Finding the strain along [11-20] under uniaxial stress at which SiC (R-3m) reaches a target maximum zone-centre phonon frequency without LO shift

The aim of this search is to find the strain along [11-20] under uniaxial stress at which the maximum zone-centre phonon frequency without LO shift of SiC (R-3m) reaches 831.9 cm⁻¹, within 0.6 cm⁻¹. Each setting is checked by a calculation with GFN1-xTB in tblite. The available settings are -1.6, -0.8, 0, +0.8 and +1.6 %, and runs at any other setting are not possible.

Starting at 0 %, the workflow obtains 834.9 cm⁻¹. The value lies above the target. Since one run alone does not reveal the direction, a second run is made at +0.8 %, which gives 831.9 cm⁻¹. The value is close enough to the target, and the workflow ends the search at this point.